Search among crystals that contain beryllium for a specified value of the mean nearest-neighbour distance

Which of 11 crystals that contain beryllium has a mean nearest-neighbour distance of 2.3377 Å, to within 0.0300 Å, is determined by calculating one candidate after another with MACE-MPA-0 in MACE 0.3.16. The table below summarizes the mean atomic mass of each candidate, which does not need to be calculated.

```
candidate   structure  mean atomic mass (u)
Be4GaRe         F-43m                  48.7
ZnBe             R-3m                  37.2
MgBeHgS3         P3m1                  55.0
Be5CdO6            Cm                  21.1
BeHg2SeS2        P3m1                  92.2
Mn2BeSeS2        P3m1                  43.7
ZnBe2Al2Ni         Pm                  32.7
Be4TeSe7        F-43m                  59.7
BeSeO4            I-4                  25.3
BeAlGaO4       P2_1/m                  24.2
BeSe         wurtzite                  44.0
```

The choice of the next candidate was guided by earlier results for crystals that contain beryllium, according to which the mean nearest-neighbour distance mostly rises with the mean atomic mass.

The search is started with Mn2BeSeS2, which gives 2.2701 Å. Since the value is too low, the search moves to a higher mean atomic mass. For Be4GaRe, with 48.7 u, 2.2657 Å is obtained. The rule of thumb is not followed by Be4GaRe, whose result moved away from the target. Factors other than the mean atomic mass therefore play a role, and the search is continued. With the result below the target, MgBeHgS3 is selected next for its higher mean atomic mass of 55.0 u. This yields 2.3028 Å. A straight line through the last two results places the target at a mean atomic mass of about 60.9 u. Of the remaining candidates, Be4TeSe7 (59.7 u) comes closest and gives 2.2691 Å. The result for Be4TeSe7 departs from the target despite the rule of thumb. Since the mean atomic mass is evidently not all that matters, the search is continued with the remaining candidates. With the result below the target, BeHg2SeS2 is selected next for its higher mean atomic mass of 92.2 u. This yields 2.3567 Å. This crystal is thus the one sought, and no further candidates were calculated. In total, five runs were made.